The aim is to find which of 13 crystals that contain oxygen has a minimum direct gap of 1.86 eV, to within 0.09 eV. The minimum direct gap is calculated for one candidate at a time with r2SCAN-L in VASP 6.6.1. The crystal structures were relaxed beforehand with r2SCAN.

For each candidate, the mean atomic mass is known in advance:

| candidate | structure | mean atomic mass (u) |
|---|---|---|
| YCu3Bi2O6 | C2/m | 66 |
| SrPbO3 | I4/mcm | 69 |
| TiZnO3 | R-3 | 32 |
| GeSnO4 | I4_1md | 43 |
| ZnGeO3 | R-3 | 37 |
| TiSnO4 | I4_1md | 38 |
| NiPbO2 | Cmcm | 74 |
| InGaZnO4 | R3m | 45 |
| MgGaInO4 | R3m | 39 |
| YCu3Au2O6 | C2/m | 64 |
| ZnSnO3 | R-3 | 46 |
| GaInCdO4 | R3m | 52 |
| HfSnO4 | I4_1md | 60 |

Among crystals that contain oxygen, a higher mean atomic mass has mostly gone with a smaller minimum direct gap in earlier results. The search uses this to pick the next candidate. Starting with YCu3Bi2O6, the result is 1.76 eV. This is too low, so a crystal with a lower mean atomic mass is tried next: YCu3Au2O6, whose mean atomic mass is 64 u. It gives 0.75 eV. The result for YCu3Au2O6 moved away from the target, against the rule of thumb, so the mean atomic mass is not all that counts. As the result is too low, the search moves to a lower mean atomic mass, choosing ZnSnO3 (46 u). This gives 1.90 eV. This crystal is therefore the one that was looked for, and no further candidates need checking.